Screening crystals of space group Pn-3m for a given formation energy

This entry searches 8 crystals of space group Pn-3m for one with a formation energy of -0.367 eV/atom, within 0.030 eV/atom. Candidates are calculated one by one with PBE+D3 in CP2K. Known volume per atom, taken from earlier calculations, per candidate:

```
candidate  volume per atom (Å³)
Hg3As2                   27.566
Hg3P2                    24.922
Cd3P2                    23.983
Mg3As2                   23.716
Zn3P2                    18.036
Cd3As2                   26.163
Mg3P2                    21.723
Zn3As2                   20.352
```

Trend for crystals of space group Pn-3m: larger volume per atom, mostly higher formation energy. Used to guide the search. Starting with Cd3As2 gives a formation energy of 0.111 eV/atom. Above the target. A smaller volume per atom is needed, so Mg3P2 comes next, with 21.723 Å³. Its result is -0.385 eV/atom. That matches -0.367 eV/atom. Search done after two runs.